The aim is to find which of 13 elemental crystals has a Young's modulus of 50.2 GPa, within 6.0 GPa. The Young's modulus is calculated for one candidate at a time, with MACE-MPA-0 in MACE. The table below lists the volume per atom for each candidate. The values come from earlier calculations.

| candidate | structure | volume per atom (Å³) |
|---|---|---|
| Cu | fcc | 12.06 |
| Pm | fcc | 34.57 |
| Sn | I4_1/amd | 28.44 |
| Mn | bcc | 10.99 |
| Ge | Pm-3m | 19.93 |
| Be | hcp | 7.76 |
| Hf | hcp | 22.42 |
| Hf | fcc | 22.24 |
| Sn | diamond | 35.80 |
| Al | hcp | 16.46 |
| Sn | hcp | 27.47 |
| Hf | P6/mmm | 22.28 |
| Ag | fcc | 18.02 |

For elemental crystals, earlier results link volume per atom and Young's modulus. Those with a larger volume per atom mostly have a lower Young's modulus. This relation guides the choice.

Be is calculated first. The result is 315.8 GPa.

Since the result lies above the target, a crystal with a larger volume per atom is taken next: Pm, at 34.57 Å³, which gives 53.1 GPa.

This crystal is therefore the one that was sought.